## Finding a target minimum direct gap among crystals that contain tin

We search 8 crystals that contain tin for a minimum direct gap of 7.763 eV within 0.100 eV, running HSE06 in VASP 6.6.1 for one candidate after another. Structures come from an earlier relaxation with r2SCAN.

The mean atomic mass is available for each candidate beforehand:

```
candidate           mean atomic mass (u)
NiSnO3 (R3c)                       45.08
CsLaSn2O6 (P4/mmm)                 60.52
Li2SnF6 (P-31m)                    27.40
KLaSn2O6 (P4/mmm)                  51.14
Cu2HgSnSeS3 (Cm)                   77.69
ZrPt2SnS8 (C2/m)                   71.38
CuAgHgSnTe4 (I-4)                 125.14
Zn3Sn2O5 (Imm2)                    51.36
```

Among crystals that contain tin, a higher mean atomic mass has mostly gone with a smaller minimum direct gap in earlier results. The search uses this to pick candidates.

Starting with NiSnO3, we obtain a minimum direct gap of 3.032 eV.

That is too low, so a crystal with a lower mean atomic mass comes next: Li2SnF6, with a mean atomic mass of 27.40 u. It gives 7.778 eV.

The search therefore ends here, with this crystal as the one sought.